## Finding a crystal with a set change in volume per atom among point defects in crystals that contain tantalum

To find a change in volume per atom of 0.708 %, within 0.100 %, among 13 point defects in crystals that contain tantalum, we calculate the change in volume per atom of single candidates in turn, with SevenNet-0+D3(BJ) in SevenNet. The distance to the site's neighbours of each candidate is known from earlier calculations and is listed below.

| candidate | crystal structure | defect | mean distance to neighbours (Å) |
|---|---|---|---|
| Li2TaNbO6 | R3 | Mo-doped, cell of 40 atoms | 1.991 |
| LuTa2InO8 | P2 | Sc-doped, cell of 48 atoms | 2.140 |
| Ta2PdBr3N3 | Cm | Te-doped, cell of 27 atoms | 2.810 |
| Sc2TaNbO8 | Immm | 4.17% N | 2.049 |
| TaNb2N3 | Cm | Hf-doped, cell of 36 atoms | 2.235 |
| ScTa2AlO8 | Imm2 | P-doped, cell of 36 atoms | 2.364 |
| TaGaO4 | P2/c | 6.25% S | 2.281 |
| YScTa2O8 | P2 | Zr-doped, cell of 48 atoms | 2.152 |
| K2TaNbO6 | R3m | Zr-doped, cell of 40 atoms | 2.103 |
| LiTaO3 | R3c | Zn-doped, cell of 70 atoms | 2.167 |
| Ta2O5 | Cmmm | Nb-doped, cell of 28 atoms | 2.016 |
| TaNbO5 | Pm | H-doped, cell of 28 atoms | 1.982 |
| NaLiTaNbO6 | R3 | Pb-doped, cell of 40 atoms | 2.557 |

Among point defects in crystals that contain tantalum, a larger distance to the site's neighbours has mostly gone together with a larger change in volume per atom in earlier results, and this guides our choice.

First we calculate Zr-doped K2TaNbO6 and find 1.832 %.

Since we are above the target, we choose a crystal with a smaller distance to the site's neighbours. Mo-doped Li2TaNbO6, at 1.991 Å, gives 0.047 %.

A straight line through the last two results puts the target at a distance to the site's neighbours of about 2.032 Å. Among the crystals left, Nb-doped Ta2O5 comes nearest, with 2.016 Å, and it gives 0.221 %.

This is too low, so we turn to a crystal with a larger distance to the site's neighbours: Sc2TaNbO8 with 4.17% N, whose distance to the site's neighbours is 2.049 Å. It gives 0.728 %.

This value is within the tolerance, so this crystal is the one we wanted.